Finding the pressure that gives ZnSnN2 (R3m) the wanted density

We want the pressure at which ZnSnN2 (R3m) has a density of 6.66 g/cm³, within 0.02 g/cm³. The calculations for this are done with SevenNet-0 in SevenNet 0.13.0. Only the settings 0, 3, 6 and 9 GPa can be used for the runs, so we have to pick from this list.

The calculation at 0 GPa comes first and gives 6.27 g/cm³. The current result is too low. We can use what we know, namely that pressure raises the density, to pick 6 GPa as the next setting. It gives 6.53 g/cm³. The linear estimate from the last two runs is about 9.0 GPa. The closest setting we can use is 9 GPa, which gives 6.65 g/cm³. This result is within the tolerance, and we are done after three runs.